A search is made among 14 crystals of space group Im-3m for a Debye temperature of 447 K, within 7 K. One candidate at a time is calculated, with PBEsol in VASP 6.6.1. Values of mean nearest-neighbour distance from earlier calculations are given for each candidate in the table below.

| candidate | mean nearest-neighbour distance (Å) |
|---|---|
| AlGa3Ir4 | 2.61 |
| Sc4Ag3Rh | 2.88 |
| Al3GaIr4 | 2.60 |
| Nb7Au | 2.82 |
| Al4CoRu3 | 2.55 |
| Al4RhIr3 | 2.59 |
| Sc4CuRu3 | 2.75 |
| K4Br3Cl | 3.37 |
| YSc3Ag4 | 2.98 |
| Al4CoOs3 | 2.57 |
| Sc4CuAg3 | 2.90 |
| Zn3AlRh4 | 2.57 |
| Li3ScPd4 | 2.63 |
| Sc4Cu3Ag | 2.82 |

Previous results for crystals of space group Im-3m indicate that a larger mean nearest-neighbour distance mostly comes with a lower Debye temperature. Candidates were chosen with this in mind.

A first calculation, for Al3GaIr4, gives 371 K.

To bring the result up, Al4CoOs3 is calculated next, with a smaller mean nearest-neighbour distance of 2.57 Å. It gives 446 K.

This crystal is the one sought, and the search ends.